This section finds, by LDA calculations in VASP 6.6.1, the biaxial strain in the (100) plane at which the density of TiSi2O6 (C222) comes within 0.006 g/cm³ of 2.432 g/cm³. Calculations are available only at -2.4, -1.2, 0, +1.2 and +2.4 %.

Starting at 0 %, the value obtained is 2.387 g/cm³. It is known that stretching a crystal usually lowers its density. As the value so far is too low, the search continued with -2.4 %. The result was 2.445 g/cm³.

The target lies between the results at -2.4 % and 0 %, so the next run is at -1.2 %, between the two. It gives 2.415 g/cm³. No setting meets the tolerance. The neighbouring settings -2.4 % and -1.2 % bracket the target 2.432 g/cm³, but neither result is close enough. The closest is -2.4 %, with 2.445 g/cm³. Linear interpolation between the two results reaches the target at about -1.9 %.

Runs are tabulated below in the sequence in which they were performed.

```
strain (%)  density (g/cm³)
0                     2.387
-2.4                  2.445
-1.2                  2.415
```